### Adjusting biaxial strain in the (110) plane to reach a target Fermi velocity in InAg (P4/mmm)

We want the biaxial strain in the (110) plane at which InAg (P4/mmm) has a Fermi velocity of 12.14 ×10⁵ m/s, to within 0.03 ×10⁵ m/s. The runs below use PBEsol+D3(BJ) in Quantum ESPRESSO. The structures used here were first relaxed with r2SCAN. The tabulated values were then calculated on those fixed structures. For this question, the choice is limited to 0, +1, +2 and +3 %, since those are the only settings at which runs are possible.

Starting at 0 %, we obtain 12.44 ×10⁵ m/s. Starting from an extreme setting, the first result was too high. Settings on that side are exhausted by definition, so we move inward to +2 %. The result there is 12.16 ×10⁵ m/s. This is acceptably close to the target of 12.14 ×10⁵ m/s, so the search is complete.